There are 12 crystals that contain indium to choose from. The aim is a minimum direct gap of 3.9 eV, within 0.1 eV. Candidates are calculated one after the other with GLLB-SC in GPAW. The structures used here were not relaxed with the same method. Their relaxation had been done with PBEsol.

We know the mean atomic mass of each candidate in advance. The table shows these values.

```
candidate	structure	mean atomic mass (u)
AlInO3	P6_3/mmc	38
GaInO3	R32	47
Al2InSb3	I-4m2	89
Al2GaIn3As3P3	Cm	65
Al2InN3	Cmc2_1	35
AlIn3O6	R3	47
InS	Pnnm	73
NbInO4	Cmmm	45
InAgO2	P6_3/mmc	64
InBO3	R-3c	35
Y2Ga3InN6	P31m	49
Al4GaInP6	C222	40
```

We use a rule from earlier results for crystals that contain indium. In these crystals, the minimum direct gap mostly falls as the mean atomic mass rises. So a higher mean atomic mass points to a smaller minimum direct gap.

InS is the first candidate. It gives a minimum direct gap of 2.4 eV. Since the result is too low, the next candidate has a lower mean atomic mass. It is Y2Ga3InN6, whose mean atomic mass is 49 u. The calculation gives 2.5 eV. The value lies below the target. So the next candidate should have a lower mean atomic mass. We take Al2InN3, whose mean atomic mass is 35 u. The result is 3.8 eV. The value meets the target of 3.9 eV. The search ends with this crystal.